Which biaxial strain in the (001) plane brings the minimum direct gap of Ti3SiO8 (C2/m) to 3.152 eV, give or take 0.020 eV? The calculations below, done with G0W0@PBE in VASP, settle it. All calculations start from structures already relaxed with PBEsol. The available runs are at -2, -1, 0, +1 and +2 %, and computing at any other setting was not possible.

I began at 0 % and got 2.893 eV. That is too low, and one run doesn't show which way to go, so the second run is at +1 %. It gives 2.820 eV. Since the result got worse, the next try is on the opposite side, at -1 %, with 3.009 eV. Drawing a straight line through the last two points puts the target near -2.5 %. At -2 %, the closest setting available, the result is 3.143 eV. That matches 3.152 eV within tolerance, so the search is done.